Which of 10 crystals that contain silicon has an elastic constant C33 of 93.1 GPa, within 20.0 GPa? We calculate the elastic constant C33 with PET-OMAD-S in UPET, one candidate at a time.

The following table gives, for every candidate, the volume per atom known from earlier calculations.

```
candidate	structure	volume per atom (Å³)
TaW4Si9Ge	I4mm	13.72
SiGe9	I-4m2	22.46
Ca2SiSnP4	I-4	23.32
SiGePbC	P3m1	19.70
Li2CdSiTe4	I-4	30.24
HfSi4GeN8	R3m	9.42
HfSiS	P4/nmm	16.21
SiGe4Sn8Pb3	P3m1	31.69
Si4Ge2SnC3	P3m1	15.23
SrSi2	I4_1/amd	22.02
```

The choice of the next candidate follows a trend seen in earlier results for crystals that contain silicon: a larger volume per atom mostly comes with a lower elastic constant C33.

We begin with Si4Ge2SnC3, which gives 273.7 GPa. Too high a value calls for a larger volume per atom. With 22.46 Å³, SiGe9 fits, and its calculation yields 105.4 GPa. This crystal matches the target 93.1 GPa and ends the search after two runs.